The question is which of 14 crystals that contain cadmium reaches a longitudinal speed of sound of 2.5 km/s to within 0.1 km/s. Candidates are calculated one after another with vdW-DF-cx in SIESTA 5.4.2.

The candidates and their volume per atom, as obtained in earlier calculations, are set out below.

| candidate | structure | volume per atom (Å³) |
|---|---|---|
| Cd2HgSeS2 | P3m1 | 26.94 |
| CsCdSb | P4/nmm | 35.77 |
| MgCdGe2P4 | I-4 | 22.86 |
| Cd6Mo | Fm-3m | 21.02 |
| In2CdTe4 | I-4 | 34.61 |
| In2CdSiAs4 | I-42m | 26.68 |
| LiCdBi | half-Heusler | 26.38 |
| CdS | P6_3mc | 24.80 |
| CdSn2Se2S | P3m1 | 24.84 |
| CdHgSeS | P3m1 | 26.72 |
| Cd4Te3Se | P-43m | 32.65 |
| In2CdSe4 | I-4 | 28.32 |
| CdTe | rock salt | 27.60 |
| RbCdSb | P4/nmm | 33.69 |

Within crystals that contain cadmium, the volume per atom and the longitudinal speed of sound have so far tended to move in opposite directions, those with a larger volume per atom mostly having a lower longitudinal speed of sound. This informs the selection.

Cd4Te3Se is calculated first, giving a longitudinal speed of sound of 3.3 km/s. Above target. Next: CsCdSb, larger volume per atom (35.77 Å³). Result: 2.5 km/s. The crystal sought has thus been found, and the search is complete.